## Screening crystals that contain iron by density of states near the Fermi level

The task: find, among 12 crystals that contain iron, a crystal whose density of states near the Fermi level equals 0.822 states/eV per atom to within 0.020 states/eV per atom. PBE calculations in VASP handle one candidate at a time.

Each candidate comes with a known mean atomic mass, listed below.

\begin{tabular}{lr}
\hline
candidate & mean atomic mass (u) \\
\hline
FeRh2Sb (I4/mmm) & 95.86 \\
AlFeAsN (P3m1) & 42.94 \\
Fe5Pd3Pt2 (R-3m) & 98.86 \\
Fe3RuSn4 (R3) & 92.93 \\
GaFe6Pt (P4/mmm) & 74.98 \\
FeN (zinc blende) & 34.93 \\
KScFe2O4 (P4/mmm) & 32.47 \\
Fe2CoPt (P2/m) & 91.43 \\
Fe2TeS (P-6m2) & 67.84 \\
Fe4Ni2Cu (R-3m) & 57.76 \\
K2FeAuH6 (P4/mmm) & 33.71 \\
FeNiN (P4/mmm) & 42.85 \\
\hline
\end{tabular}

Earlier results for crystals that contain iron show that those with a higher mean atomic mass mostly have a higher density of states near the Fermi level. We use this to guide the choice.

We start with K2FeAuH6, which gives 0.538 states/eV per atom. Too low, so we turn to a higher mean atomic mass and pick Fe2TeS (67.84 u). The result is 1.099 states/eV per atom. A straight line through the last two results places the target at a mean atomic mass of about 50.99 u. Among the remaining candidates, Fe4Ni2Cu comes nearest, with 57.76 u, and gives 1.040 states/eV per atom. The result exceeds the target. Next comes FeNiN, whose mean atomic mass is lower at 42.85 u, and it yields 0.758 states/eV per atom. A linear estimate from the last two results suggests a mean atomic mass of roughly 46.23 u. The closest remaining candidate is AlFeAsN (42.94 u), which yields 0.822 states/eV per atom. This meets the target 0.822 states/eV per atom, so this crystal is the one we look for. The search ends after five runs.